Among 12 crystals that contain nitrogen, the one with a density of 3.96 g/cm³, within 0.40 g/cm³, is sought. Candidates are calculated one after another with SevenNet-l3i5, using SevenNet.

For each candidate, the mean atomic mass is known in advance. The values are:

\begin{tabular}{lr}
\hline
candidate & mean atomic mass (u) \\
\hline
WMoN2 (Imm2) & 77.0 \\
RuW3CN3 (P3m1) & 88.3 \\
Sc4AlN5 (I4/mmm) & 27.7 \\
Hf2Ti2VN5 (Imm2) & 57.4 \\
Sc2InN3 (C2/m) & 41.1 \\
Li16Nb2N8O (R-3) & 15.7 \\
CaCN2 (R-3m) & 20.0 \\
HfTi4NbN6 (P3m1) & 45.6 \\
ZrTi3N4 (R-3m) & 36.4 \\
Y2AlGaN4 (Pm) & 41.3 \\
Al2In4As3N3 (Cm) & 65.0 \\
ZnSnN2 (Pmc2\_1) & 53.0 \\
\hline
\end{tabular}

Previous results for crystals that contain nitrogen show mean atomic mass and density rising together in most cases, those with a higher mean atomic mass having a higher density. This was used to direct the search.

The first calculation, for WMoN2, yields a density of 12.34 g/cm³. The result lies above the target, so Sc4AlN5, whose mean atomic mass is lower at 27.7 u, is calculated next. It yields 4.18 g/cm³. This crystal is therefore the one sought.